### Finding the strain along [001] under uniaxial stress that gives MgCrO4 (Cmcm) its target density

At which strain along [001] under uniaxial stress does the density of MgCrO4 (Cmcm) come to 3.17 g/cm³, within 0.01 g/cm³? We answer this with PBEsol runs in VASP. We can run the calculations only at -2, -1, 0, +1 and +2 %.

Starting point -2 %. Result: 3.25 g/cm³.

So far the value is too high, and stretching a crystal usually lowers its density. This points to 0 % as the next setting. It gives 3.21 g/cm³.

A straight line through the last two runs reaches the target at about +2.0 %. The nearest available setting is +2 %, and it gives 3.17 g/cm³.

The value is close enough to 3.17 g/cm³, so the search closes after three runs.